Our goal is a crystal with a Young's modulus of 65.51 GPa, within 2.00 GPa, among 12 crystals that contain antimony. With PET-OMat-S in UPET, we calculate one candidate at a time until we find one. The following table shows the mean nearest-neighbour distance for each candidate, as obtained in earlier calculations.

| candidate | structure | mean nearest-neighbour distance (Å) |
|---|---|---|
| SnSb | rock salt | 3.090 |
| In3SbP2 | Pmm2 | 2.638 |
| Ga4SbAs3 | P6_3mc | 2.519 |
| Al4Sb2AsP | Fmm2 | 2.494 |
| Al3Sb2As | P-4m2 | 2.606 |
| Al2Ga2SbAs3 | Cmm2 | 2.523 |
| Ca3Ag3SbP2 | P-6 | 2.830 |
| Al2Ga2SbAs3 | Cm | 2.507 |
| In3BSb4 | Pm | 2.589 |
| AlGa3SbAsP2 | Aem2 | 2.436 |
| Mn2Co2SbAs | P-4m2 | 2.431 |
| PdBiSb | P-1 | 2.809 |

Earlier results for crystals that contain antimony show that those with a larger mean nearest-neighbour distance mostly have a lower Young's modulus, and we use this to guide the choice of candidates. The calculation for Ca3Ag3SbP2, our first candidate, yields 82.67 GPa. Since we are above the target, the next candidate should have a larger mean nearest-neighbour distance. We choose SnSb, whose mean nearest-neighbour distance is 3.090 Å, and get 64.57 GPa. This matches the target of 65.51 GPa, so the search stops after two runs.